At what biaxial strain in the (0001) plane does Al2GaP2N (P3m1) reach a band gap of 0.56 eV, to within 0.01 eV? Calculations with rSCAN in GPAW 26.7.0 can settle this. Before these calculations, the structures had been relaxed with a different method, r2SCAN. Only the following settings are available for the runs: -2.25, -1.5, -0.75 and 0 %.

At -1.5 % the result is 0.47 eV. Too low, but a single run doesn't show the trend. A second run at 0 % gives 0.58 eV. Between -1.5 % and 0 % the value crosses the target, so -0.75 % is next. It comes out at 0.53 eV. No setting hits the target. The neighbouring settings -0.75 % and 0 % give results on either side of 0.56 eV, but neither is within the tolerance. The closer one is 0 %, with 0.58 eV. A straight line between the two results reaches 0.56 eV at about -0.30 %.

The table below lists every run from above in the order it was carried out.

```
strain (%)  band gap (eV)
-1.5                 0.47
0                    0.58
-0.75                0.53
```